# Tuning the density of ZrHf5CN5 (Cm) by strain along [001] under uniaxial stress

The aim is to find the strain along [001] under uniaxial stress at which ZrHf5CN5 (Cm) has a density of 12.79 g/cm³ to within 0.01 g/cm³. Each run is a PBEsol calculation in the unnamed code. No settings other than -2.4, -1.6, -0.8 and 0 % can be run.

The search begins at 0 %, with a result of 12.69 g/cm³.

The search moves to -1.6 %, because the value is too low and stretching a crystal usually lowers its density. The result there is 12.79 g/cm³. This is within the tolerance, so the search ends after two runs.